### Tuning the change in volume per atom of TiGeO4 (F-43m) by pressure

Calculations with PBEsol in VASP are used to find the pressure at which TiGeO4 (F-43m) attains a change in volume per atom of -2.68 %, to within 0.20 %. Calculations are available only at the settings 1.5, 3, 4.5 and 6 GPa.

The search begins at 6 GPa, where the result is -5.10 %.

The value from the first run, made at the end of the available range, is too low. The search accordingly moves to the settings that remain on one side, beginning with 4.5 GPa, which gives -3.94 %.

The last two runs, joined by a straight line, point to roughly 2.9 GPa. At 3 GPa, the closest setting that can be used, the result is -2.72 %.

After three runs, the search ends at 3 GPa, where the value of -2.72 % meets the target.